The question is which of 9 crystals that contain selenium reaches a band gap of 0.45 eV, within 0.10 eV. Each candidate is calculated in turn, with PW91 in Elk. The crystal structures were relaxed beforehand with PBE, a different method. The table gives the known mean atomic mass of each candidate.

| candidate | structure | mean atomic mass (u) |
|---|---|---|
| CsAuSe | Cmcm | 136.28 |
| Cd2HgTe2Se | I-4m2 | 126.60 |
| Mg3Se2S | I-4m2 | 43.82 |
| BeSe | zinc blende | 43.99 |
| LaSe | rock salt | 108.94 |
| ZnSe | zinc blende | 72.18 |
| CdSe | zinc blende | 95.69 |
| GeSe | R3m | 75.80 |
| SnPbSe2 | P4/mmm | 120.96 |

Earlier data on crystals that contain selenium: mean atomic mass and band gap mostly move in opposite directions. So a higher mean atomic mass points to a smaller band gap. This guides the selection.

First candidate: Cd2HgTe2Se. Its band gap comes out at 0.00 eV. Below the target. Next candidate: LaSe, with a lower mean atomic mass of 108.94 u. Result: 0.00 eV. Too low. So the next candidate has a lower mean atomic mass. This is CdSe, at 95.69 u. Result: 0.45 eV. It matches 0.45 eV within the tolerance. The search ends with this crystal.